The aim here is to find the biaxial strain in the (001) plane at which BaSrRu2O6 (Imm2) has a density of 6.850 g/cm³, give or take 0.009 g/cm³, using calculations with PBEsol in Quantum ESPRESSO. The calculations can only be run at a fixed set of settings, however: 0, +0.8, +1.6 and +2.4 %.

Starting at 0 %, we obtain 7.042 g/cm³. So far the value is too high. Since stretching a crystal usually lowers its density, the next setting to try is +1.6 %, which gives 6.915 g/cm³. The linear estimate from the two latest runs is about +2.42 %. Running at +2.4 %, the nearest possible setting, gives 6.853 g/cm³. The result is within the tolerance, so the search finishes after three runs.